Screening crystals that contain nitrogen by density

This search uses vdW-DF-cx in SIESTA to calculate the density of 12 crystals that contain nitrogen, one at a time, until one comes to 3.38 g/cm³ within 0.20 g/cm³.

The mean atomic mass of each candidate is already known and is listed below.

| candidate | mean atomic mass (u) |
|---|---|
| ZnGeN2 (R3m) | 42 |
| GaInSbN (R3m) | 80 |
| Ti2NbN3 (Immm) | 38 |
| ScB2N3 (Fmm2) | 18 |
| Zr2HfCN2 (I4/mmm) | 67 |
| HfBN2Cl (I-4m2) | 51 |
| RbVCuN2 (P-4m2) | 46 |
| MgGeN2 (Pna2_1) | 31 |
| NbN (rock salt) | 53 |
| Hf3BN2 (Immm) | 96 |
| BN (zinc blende) | 12 |
| Ba3AsN (Pm-3m) | 100 |

Among crystals that contain nitrogen, a higher mean atomic mass has mostly gone with a higher density in earlier results. That is used here to pick candidates. Candidate one is Ba3AsN, and it gives 5.40 g/cm³. Above target. Next is Zr2HfCN2, chosen for its lower mean atomic mass (67 u), and it gives 9.17 g/cm³. Against the rule of thumb, Zr2HfCN2 took the result further from the target. Clearly mean atomic mass is not the whole story, and we continue. As the last result is too high, BN, with a lower mean atomic mass (12 u), was calculated next and gave 3.45 g/cm³. That is a match, which ends the search after three runs.